Which of 8 crystals of the Cu3Au type gives a density of states near the Fermi level of 0.55 states/eV per atom? We accept results within 0.03 states/eV per atom. Calculations use LDA in VASP, one candidate at a time. We did not relax the structures again here. They had already been relaxed with PBEsol. The mean atomic mass is already known for every candidate. It is listed below.

```
candidate  mean atomic mass (u)
Fe3Pt                     90.65
MnBe3                     20.49
TaCo3                     89.44
ScAl3                     31.48
Zr3Al                     75.16
MgPd3                     85.89
Sc3Al                     40.46
AlNi3                     50.77
```

Earlier results for crystals of the Cu3Au type show a trend. Those with a higher mean atomic mass mostly have a higher density of states near the Fermi level. We use this to guide the choice.

Candidate 1 is Sc3Al. It gives 1.38 states/eV per atom. Above target. The next choice is MnBe3, with a lower mean atomic mass of 20.49 u. Its result is 0.56 states/eV per atom. This crystal meets the target of 0.55 states/eV per atom within the tolerance. We stop here, after two runs.